Choosing the share of Mg replaced by Ca for a wanted Young's modulus of MgHgO2 (R-3m)

Target: a Young's modulus of 72.61 GPa for MgHgO2 (R-3m), within 2.00 GPa. The share of Mg replaced by Ca is varied in MACE-MPA-0+D3(BJ) runs with MACE 0.3.16. Settings are limited to 0, 33.3, 66.7 and 100 %.

First run at 66.7 %: 55.29 GPa. Too low. One run gives no direction, so the second is at 100 %, giving 40.30 GPa. Drawing a straight line through the last two results puts the target near 28 %. The closest available setting is 33.3 %, which gives 73.24 GPa. With this result inside the tolerance, the search is complete.